In this example we search 10 crystals that contain aluminium for a degree of spin polarisation near the Fermi level of 13.1 %, allowing 2.0 %, and we calculate the degree of spin polarisation near the Fermi level of one candidate at a time with revPBE in GPAW. The starting point for these calculations was a set of structures already relaxed with PBE.

To steer the search we use the mean atomic mass, which is already known for every candidate, as shown in the table below.

| candidate | mean atomic mass (u) |
|---|---|
| MnAlAu2 (Heusler) | 119 |
| AlFeNi2 (P4/mmm) | 50 |
| AlCoRuGe (P4mm) | 65 |
| AlCoRuSn (P4mm) | 76 |
| MnAlGa2 (Heusler) | 55 |
| AlCdCoRu (P4mm) | 75 |
| AlFe2Co (P4/mmm) | 49 |
| NbMn2AlS6 (R3) | 42 |
| MnAlPt2 (Heusler) | 118 |
| AlFeBi2O6 (P4/mmm) | 60 |

Since earlier results for crystals that contain aluminium mostly pair a higher mean atomic mass with a lower degree of spin polarisation near the Fermi level, we can use the mean atomic mass to steer the search among these candidates. The search opens with AlFeNi2, whose calculated degree of spin polarisation near the Fermi level is 51.6 %. Since the result is too high, AlCoRuSn comes next. Its mean atomic mass of 76 u is higher. The calculation gives 12.3 %. That falls within the tolerance, so the search ends here with this crystal after two runs.